**A target electron affinity among films that contain lead**

There are 13 films that contain lead to choose from, and the target is an electron affinity of 3.479 eV, within 0.060 eV. Each candidate gets its own PBEsol calculation in CP2K 2026.2.

Earlier calculations already give the band gap of each candidate, as the table shows.

```
candidate	crystal structure	film	band gap (eV)
GePbTe2(100)	–	12 Å, Pb at the surface	0.29
SnPbSeS(11-20)	R3m	4.3 Å	1.33
Pb4TeSe2S(100)	C2/m	7.1 Å	0.22
SnPbF4(001)	–	8 Å, Sn at the surface	3.84
BaSn2PbS4(010)	C2/m	6.3 Å	0.63
CdPbF4(001)	–	8 Å, Cd at the surface	3.60
SnPbTeS(100)	Pmmn	4.4 Å	0.87
Pb2TeSe(100)	C2/m	14.5 Å	0.37
CdPbSe2(10-10)	P6_3mc	3.7 Å	1.12
Pb3Se2S(100)	Immm	8.5 Å	1.03
Si3PbC4(11-20)	P3m1	8.1 Å	0.18
BaSnPbO4(001)	–	13 Å, Pb at the surface	2.33
PbS(001)	rock salt	9.0 Å	0.93
```

A useful pattern holds for films that contain lead in earlier results: a larger band gap mostly comes with a smaller electron affinity. Starting with SnPbF4(001), the calculation gives 2.615 eV. To bring the value up, a crystal with a smaller band gap is chosen: SnPbSeS(11-20), at 1.33 eV. It gives 3.335 eV. Going by a straight line through the last two results, the target should sit at a band gap of about 0.83 eV. Next comes SnPbTeS(100) (0.87 eV), giving 3.585 eV. By a linear estimate from the last two results, the target lies near a band gap of 1.07 eV. The closest remaining candidate is Pb3Se2S(100), at 1.03 eV, which yields 3.507 eV. That matches the target of 3.479 eV, so this crystal is the one sought.